One candidate at a time, the mean nearest-neighbour distance of 10 crystals that contain selenium is calculated with PBEsol in VASP until one lies within 0.020 Å of 1.950 Å. Already known for all candidates, the mean atomic mass is listed below.

| candidate | structure | mean atomic mass (u) |
|---|---|---|
| Zn4CdSeS4 | Cm | 58.1 |
| CsK3Se6 | Cm | 72.4 |
| CuBSe2 | I-42d | 58.1 |
| RbNaSeO4 | P-3m1 | 35.9 |
| Cd4TeSeS2 | Pmmm | 90.0 |
| Li2In4Bi2SeS3 | C2 | 88.9 |
| In2Cu2SeS3 | C2 | 66.5 |
| Zn2HgSe2S | Imm2 | 86.9 |
| MgZn5Se6 | Pmm2 | 68.8 |
| Al2CuSe4 | spinel | 61.9 |

Among crystals that contain selenium, a higher mean atomic mass has mostly gone with a larger mean nearest-neighbour distance in earlier results. The choice of candidates follows this trend. The first candidate is Zn2HgSe2S, with a mean nearest-neighbour distance of 2.429 Å. This is too high, so a crystal with a lower mean atomic mass is next: Zn4CdSeS4, with 58.1 u. It gives 2.349 Å. The value lies above the target, so the search turns to a lower mean atomic mass and takes RbNaSeO4, at 35.9 u. This gives 1.936 Å. With this result, the crystal sought has been found.